At which biaxial strain in the (0001) plane does the band gap of GaAl3N4 (P3m1) reach 3.414 eV, within 0.010 eV? We answer this with calculations using revPBE+D3(BJ) in Quantum ESPRESSO. The structures used here were relaxed beforehand with PBEsol, another method. Runs are available at -1.5, 0, +1.5 and +3 % and at no other settings.

The first run, at -1.5 %, gives 3.453 eV. The value from the first run, made at the end of the range, is too high. The remaining settings all lie on one side, so +1.5 % comes next. It yields 3.300 eV. The runs at -1.5 % and +1.5 % fall on either side of the target. We therefore try 0 %, which lies between them, and get 3.417 eV. We are now close enough to the target of 3.414 eV, and the search is complete after three runs. If we interpolate between our runs, the setting that gives exactly 3.414 eV is about +0.04 %.